For Si (diamond), the thickness of a hydrogen-capped film with (001) faces is varied until the minimum direct gap reaches 2.46 eV, within 0.08 eV. Each value comes from HSE06 in VASP 6.6.1. Before these calculations, all structures had been relaxed with PBE. The calculations can be run at 4.1, 6.8, 9.6 and 12.3 Å and at no other settings.

Starting at 9.6 Å, the result is 2.02 eV.

The value is too low. With a single point the direction is unclear, so we try 6.8 Å, which gives 2.44 eV.

With this result inside the tolerance, the search is complete.